## Adjusting the biaxial strain in the (0001) plane to reach a required band gap of Si3Ge3N8 (P-6)

At which biaxial strain in the (0001) plane does the band gap of Si3Ge3N8 (P-6) come to 3.291 eV, within 0.009 eV? This was determined from PBE calculations in CP2K. The crystal structures had been relaxed beforehand with PBEsol, a different method from the one used here. Apart from -2.25, -1.5, -0.75 and 0 %, no settings are accessible to the runs.

The initial run was done at −0.75 % and yields 3.266 eV.
Because the value lies below the target and the direction is unknown after one run, a run at −2.25 % followed. It gives 3.313 eV.
A straight line through the last two runs reaches the target at about −1.55 %. The nearest available setting is −1.5 %, which gives 3.309 eV.
Between the adjacent settings −1.5 % and −0.75 %, the result passes through the target of 3.291 eV, but both values miss it by more than the tolerance. The best available setting is therefore −1.5 %, with 3.309 eV. A linear estimate puts the crossing at about −1.19 %.